For Al2GaN3 (Immm), the biaxial strain in the (001) plane giving a strain normal to the plane of −0.9 % within 0.1 % is sought through SevenNet-l3i5+D3(BJ) calculations in SevenNet 0.13.0. We considered exclusively the values -2, -1, +1 and +2 %.

We start at −2 % and obtain 1.0 %.

At this stage the result is too high. It is known that a crystal that is stretched in a plane usually gets thinner across it. The search therefore moves to +1 %, which yields −0.5 %.

A straight line through the last two runs reaches the target near +1.8 %. The nearest available setting, +2 %, gives −0.9 %.

The result agrees with the target of −0.9 % within the tolerance, and the search is complete.

Below, the runs appear in the order in which they were made.

| strain (%) | normal strain (%) |
|---|---|
| −2 | 1.0 |
| 1 | −0.5 |
| 2 | −0.9 |